The minimum optical phonon frequency across crystals of four elements: finding a match

The task is to find, among 10 crystals of four elements, a crystal whose minimum optical phonon frequency is 65.10 cm⁻¹ to within 3.00 cm⁻¹. Each candidate is calculated in turn with PET-OMat-S, using UPET. The following table shows the bulk modulus for each candidate, as obtained in earlier calculations.

| candidate | structure | bulk modulus (GPa) |
|---|---|---|
| LiAgOs2O6 | R32 | 176.7 |
| Cd6TeSe4S | P3m1 | 43.4 |
| ZnCd2Hg2Se5 | Imm2 | 44.8 |
| TiW2CN2 | P-6m2 | 332.4 |
| Cu3Ag2BrCl4 | R3m | 39.5 |
| Al2In4As3P3 | Cm | 59.5 |
| Zn3CdTe3S | Pm | 44.2 |
| Sr2TaFeO6 | P4/mmm | 151.8 |
| Co3NiRuSi10 | Cm | 156.5 |
| TiTaNb2O8 | Pmmm | 210.3 |

The choice of candidates is guided by earlier results for crystals of four elements, in which a higher bulk modulus mostly comes with a higher minimum optical phonon frequency.

We start with TiW2CN2, whose minimum optical phonon frequency comes out as 139.94 cm⁻¹.

Since we are above the target, the next candidate should have a lower bulk modulus. We choose Sr2TaFeO6, whose bulk modulus is 151.8 GPa, and get 70.89 cm⁻¹.

Because the value is above the target, we look for a lower bulk modulus and take Al2In4As3P3 (59.5 GPa). Its result is 44.56 cm⁻¹.

At this point the search comes to an end without finding the crystal it was meant to find. What we have learned so far, together with the guiding rule, narrows the expected bulk modulus to the range from 59.5 GPa to 151.8 GPa, but no candidate left untried has a value in that range. Of all the crystals computed, Sr2TaFeO6 came closest, with 70.89 cm⁻¹.